I want to know at what strain along [0001] under uniaxial stress the mean nearest-neighbour distance of CuPt (R-3m) comes to 2.6482 Å, within 0.0020 Å, and I determine this from PBEsol calculations run in Quantum ESPRESSO. I can run the calculation at 0, +1.5, +3 and +4.5 % and at no other setting.

At 0 % the result is 2.6269 Å.

Status: the value is too low. From physics, stretching a crystal usually moves its atoms apart. I therefore ran +1.5 % next, which returned 2.6489 Å.

With 2.6489 Å at +1.5 %, the target of 2.6482 Å is met.

An interpolation between the runs puts the exact value of 2.6482 Å at about +1.45 %.